### Finding the strain along [001] under uniaxial stress that gives IrO2 (rutile) a target volume per atom

We want to find the strain along [001] under uniaxial stress at which IrO2 (rutile) has a volume per atom of 10.543 Å³, to within 0.006 Å³, using PBEsol in the unnamed code. Only the settings -2, -1, 0, +1 and +2 % are available for runs, so the search is limited to these.

The search begins at 0 %, where the value is 10.509 Å³. Our current value is too low. Physics points the way here: stretching a crystal usually gives it more volume. Following that, we moved to +1 % and obtained 10.543 Å³. That is close enough to the target of 10.543 Å³, and no further runs are needed.